We search 9 crystals of the Cu3Au type that contain platinum for a density of states near the Fermi level of 0.848 states/eV per atom within 0.030 states/eV per atom, running LDA in GPAW 26.7.0 on one candidate after another. We already know the volume per atom of each candidate from earlier calculations, listed here.

| candidate | volume per atom (Å³) |
|---|---|
| ZnPt3 | 14.18 |
| Ag3Pt | 15.58 |
| Cu3Pt | 11.97 |
| Co3Pt | 11.39 |
| LuPt3 | 15.91 |
| AgPt3 | 14.92 |
| FePt3 | 13.97 |
| Au3Pt | 16.31 |
| MnPt3 | 14.14 |

Among crystals of the Cu3Au type that contain platinum, those with a larger volume per atom mostly have a lower density of states near the Fermi level, according to earlier results. We use this to choose the next candidate.

We start with Au3Pt, which gives 0.480 states/eV per atom. Too low. The next choice is MnPt3, with a smaller volume per atom of 14.14 Å³, and it returns 0.902 states/eV per atom. Fitting a straight line to the last two points gives a volume per atom of roughly 14.42 Å³. Of the remaining crystals, ZnPt3 comes closest at 14.18 Å³. It yields 0.827 states/eV per atom. This crystal satisfies the target of 0.848 states/eV per atom within the tolerance, and the search closes after three runs.